The question is which of 11 crystals that contain niobium has a density of 7.36 g/cm³, within 0.10 g/cm³. The density is calculated with PET-MAD-S 1.6 in UPET 0.3.1, one candidate at a time.

Each candidate's mean atomic mass, known beforehand, is given below.

| candidate | mean atomic mass (u) |
|---|---|
| NbCo6W (P4/mmm) | 78.79 |
| Zr2HfNbN4 (P-6m2) | 63.73 |
| Hf3Nb5C2N6 (Amm2) | 69.25 |
| Zr2HfNbSi4 (Pmmm) | 70.77 |
| ZrHfNbN3 (Imm2) | 67.44 |
| NbCrC2 (P-6m2) | 42.23 |
| NbMn (R-3m) | 73.92 |
| TiNbSiC (R3m) | 45.22 |
| Sc2TaNbN4 (P-6m2) | 52.47 |
| ZrTaNbN3 (Imm2) | 67.85 |
| TaNb2GeO8 (Pmm2) | 47.28 |

Among crystals that contain niobium, a higher mean atomic mass has mostly come with a higher density in earlier results, which guides the selection.

For NbCrC2, the first candidate, the density comes out as 7.02 g/cm³.

Since the result is too low, TiNbSiC is taken next, with its higher mean atomic mass of 45.22 u. It gives 5.58 g/cm³.

The rule of thumb fails for TiNbSiC, whose result moved away from the target, so more than the mean atomic mass is at work. The search goes on. Since the result is too low, Sc2TaNbN4 is taken next, with its higher mean atomic mass of 52.47 u. It gives 8.10 g/cm³.

Drawn through the last two results, a straight line meets the target at a mean atomic mass of about 50.34 u. Nearest among those left is TaNb2GeO8, at 47.28 u. It yields 7.29 g/cm³.

This crystal is therefore the one sought, found after four runs.